At which pressure does the minimum direct gap of Ga3InO6 (Cm) reach 1.89 eV? We allow a tolerance of 0.02 eV and find the answer with PBE calculations in VASP. Only the following settings are open to us for calculations: 0, 2.5, 5 and 7.5 GPa. Any answer must come from one of these.

The search starts at 2.5 GPa, where the result is 1.79 eV. This is too low. From one run alone we cannot tell which way to move, so a second run is made at 7.5 GPa. It gives 2.01 eV.

A linear estimate from the last two runs puts the target at about 4.8 GPa. The nearest setting we can use is 5 GPa, which gives 1.90 eV. This is close enough to the target of 1.89 eV, so the search ends after three runs.